### Locating a desired maximum atomic spin moment among crystals of space group Cmcm

The aim was to identify which of 9 crystals of space group Cmcm had a maximum atomic spin moment of 6.99 μB within 0.20 μB. Candidates were calculated one after the other with PBE+U in VASP. The volume per atom of each candidate, known from earlier calculations, is listed below.

| candidate | volume per atom (Å³) |
|---|---|
| NiAgAsO4 | 12.31 |
| CsGd2CuS4 | 25.23 |
| EuMn2Zn10 | 16.48 |
| Rb2KNi2O4 | 18.21 |
| KHfCoF7 | 14.47 |
| NaVSiO4 | 11.13 |
| GdTl4Ni | 24.68 |
| CsK2CrO3 | 20.51 |
| ZrTlFeF7 | 15.54 |

Previous results on crystals of space group Cmcm showed the volume per atom and the maximum atomic spin moment mostly rising together, those with a larger volume per atom having a larger maximum atomic spin moment. This guided the search.

The search started with KHfCoF7 and obtained 2.80 μB.

As the result was too low, CsGd2CuS4 followed, with a larger volume per atom of 25.23 Å³. It gave 6.86 μB.

This value fell within the tolerance, so the crystal was accepted and the search was concluded.